Calculations with PBEsol in ABINIT 10.8.3 are used to determine the pressure at which Nb (bcc) attains a volume per atom of 16.819 Å³, to within 0.080 Å³. At our disposal are runs at the settings 0, 5, 10, 15 and 20 GPa and at no others, and it is within this set that the answer has to be found.

A first calculation at 0 GPa yields 17.502 Å³. It is known that pressure lowers the volume per atom. With the current value too high, this fixes the side on which the search must continue, and the run with 10 GPa returned 16.643 Å³. The target thus lies between the results at 0 GPa and 10 GPa, so the next run is made at 5 GPa, between the two. It gives 17.047 Å³. Between 5 GPa and 10 GPa there is no further setting to try, and neither of them brings the result within the tolerance of the target. The closest approach is that of 10 GPa, which gives 16.643 Å³. If the result varied linearly between the two, it would reach 16.819 Å³ at about 7.8 GPa.